This section searches for the strain along [100] under uniaxial stress that brings the uniaxial stress of MgAg6 (I4/mmm) to 0.228 GPa, to within 0.020 GPa, using vdW-DF-cx calculations in SIESTA. For this question the available settings are -1, -0.5, +0.5 and +1 %. No other values can be computed.

At −1 %, the first run yields −0.470 GPa. Here the value is too low, and more stretching needs more tensile stress. This points to +0.5 % as the next setting, which yields 0.168 GPa. The result approached the target but fell short, so the search continues at +1 %, which gives 0.218 GPa. Since this falls within the tolerance, the search is complete after three runs.